I looked for one of 11 crystals that contain tin with a density of 3.5 g/cm³ within 0.2 g/cm³, calculating the candidates one by one with PET-OMat-S in UPET 0.3.1. The mean atomic mass of every candidate is already known and is listed below.

| candidate | mean atomic mass (u) |
|---|---|
| MgCo6Sn6 (P6/mmm) | 83.9 |
| Hf5CuSn3 (P6_3/mcm) | 145.8 |
| Si3Sn (R3m) | 50.7 |
| La2MnSnO6 (C2/m) | 54.7 |
| Mg3Sn (P6_3/mmc) | 47.9 |
| AuPd5Sn6 (P-3m1) | 120.1 |
| SnTeO5 (Amm2) | 46.6 |
| BaLi2SnSe4 (P-42c) | 73.2 |
| Sn4P3 (R-3m) | 81.1 |
| Si4SnC5 (P3m1) | 29.1 |
| Si6Ge7Sn (C2) | 56.8 |

Earlier results for crystals that contain tin show that those with a higher mean atomic mass mostly have a higher density, and I used that to guide the choice.

The first candidate was Si6Ge7Sn, with a density of 4.1 g/cm³. Being above the target, this pointed towards a lower mean atomic mass, so I took Si3Sn next, with a mean atomic mass of 50.7 u, and got 3.5 g/cm³. So this is the crystal in question, and the search ended after two runs.